Our goal: tune the share of Cs replaced by K until the band gap of Cs2TiAg2Te4 (P4_2/mcm) comes to 1.071 eV, to within 0.007 eV. Each run is an r2SCAN calculation done in VASP. The list of possible settings is short: 0, 25, 50, 75 and 100 %. Nothing outside that list can be run.

We begin at 25 %, which gives 1.142 eV. The value is above the target, and one point doesn't show us the direction. A second run at 50 % gives 1.121 eV. Closer, but not there yet. Going further, to 75 %, gives 1.070 eV. Close enough, so no further runs are needed.